At which biaxial strain in the (001) plane does the band gap of SrHf2PbO6 (Pmm2) equal 3.48 eV, within 0.04 eV? Calculations with LDA in SIESTA 5.4.2 settle it. The structures used here come from an earlier relaxation with PBE. Only -3, -1.5, 0, +1.5 and +3 % can be used. Other settings are not available for runs.

At 0 %, the first calculation gives 3.18 eV. The value is too low. With only one run, the right direction is unclear. The second run, at +3 %, gives 2.83 eV. A straight line through the last two runs reaches the target at about -2.6 %. The nearest available setting is -3 %. It gives 3.56 eV. The runs at -3 % and 0 % lie on either side of the target. The setting -1.5 % lies between them. There the value is 3.38 eV. No available setting reaches 3.48 eV within the tolerance. The target lies between the results of -3 % and -1.5 %, which are neighbours. Of these, -3 % is closer, at 3.56 eV. The line joining the two results meets the target at about -2.3 %.

The following table gathers every run from the text. Each appears in the order it was made.

| strain (%) | band gap (eV) |
|---|---|
| 0 | 3.18 |
| 3 | 2.83 |
| -3 | 3.56 |
| -1.5 | 3.38 |